Adjusting biaxial strain in the (110) plane to reach a target density for InP (zinc blende)

The task is to find the biaxial strain in the (110) plane at which InP (zinc blende) has a density of 4.64 g/cm³, to within 0.01 g/cm³. I use MACE-MPA-0 in MACE 0.3.16 for the runs. Calculations can be run at -2, -1, 0, +1 and +2 %, but not at values in between or beyond these.

My first run is at 0 % and gives 4.53 g/cm³.

At this point the result was too low. It is known that stretching a crystal usually lowers its density, so the next run used −1 % and gave 4.58 g/cm³.

From the last two runs, a linear estimate gives roughly −2.2 %. I use −2 %, as close as the settings allow, and get 4.64 g/cm³.

That is within the tolerance, so the search stops here.